For Au (fcc), the question is which share of Au replaced by Ag gives a volume per atom of 17.10 Å³, within 0.02 Å³. Calculations with WC, run in SIESTA, are used to answer it. Keep in mind that runs exist only for 0, 25, 50, 75 and 100 %, so the answer must be one of these settings.

A first calculation at 25 % yields 16.98 Å³. The value is below the target. One run alone does not show the direction, so we try 0 % next and obtain 17.10 Å³. The value is within the tolerance, which completes the search after two runs.